Control of maximum zone-centre phonon frequency without LO shift in SiGe (P3m1) by biaxial strain in the (10-10) plane

This section searches for the biaxial strain in the (10-10) plane that gives SiGe (P3m1) a maximum zone-centre phonon frequency without LO shift of 484.58 cm⁻¹, with a tolerance of 0.90 cm⁻¹. All runs use PBEsol, as implemented in GPAW. Calculations are available only at -1, 0, +1 and +2 %.

At 0 %, the first run yields 475.60 cm⁻¹.

The result is too low. With only one point the direction is unknown, so the next run is at +1 %, giving 470.90 cm⁻¹.

The last step went in the wrong direction, so the next run is at -1 %, on the other side. It gives 484.39 cm⁻¹.

With this result inside the tolerance, the search is complete after three runs.